We search for the biaxial strain in the (001) plane that brings the density of Hf3NbO8 (Pm-3m) to 9.18 g/cm³, within 0.05 g/cm³, using PET-OMat-S calculations in UPET 0.3.1. Runs can be made at -3, -1.5, 0, +1.5 and +3 % and at no other settings.

The first run, at 0 %, gives 9.66 g/cm³. The current value is too high, and stretching a crystal usually lowers its density. The search therefore moves to +3 %, which yields 9.19 g/cm³. This lies within the tolerance, and the search is complete.